This entry determines the shear strain between [001] and [100] at which Hf2CN (Pm) attains a mean nearest-neighbour distance of 2.2482 Å, within a tolerance of 0.0006 Å. The calculations use r2SCAN and were run in VASP. It should be understood that results can be obtained solely at 0, +1.2, +2.4 and +3.6 %.

At +1.2 %, the starting point, the result is 2.2589 Å. As the result is too high and its dependence on the setting is not yet known, a second run is carried out at 0 %. The value obtained is 2.2597 Å.

The last step went in the wrong direction, so the next run is made on the other side, at +2.4 %. It gives 2.2537 Å. According to a straight line through the last two points, the target lies at about +4.6 %. Of the available settings, +3.6 % is nearest. It yields 2.2485 Å. The result is thus close enough to the target, and the search is complete after four runs.